Search over share of Te replaced by S for a target mean nearest-neighbour distance of WMoTe4 (P-6m2)

This search looks for the share of Te replaced by S that gives WMoTe4 (P-6m2) a mean nearest-neighbour distance of 2.6721 Å ± 0.0200 Å. The runs are made with rVV10 in VASP. The available settings are limited to 0, 25, 50, 75 and 100 %.

The search begins at 0 %, which gives 2.7722 Å. At the extreme setting of the first run, the value is too high. This leaves settings on one side only. The search moves to 25 %. It gives 2.6683 Å. This matches the target of 2.6721 Å within the tolerance. The search stops here. Interpolated between the runs, the setting for exactly 2.6721 Å is about 24.1 %.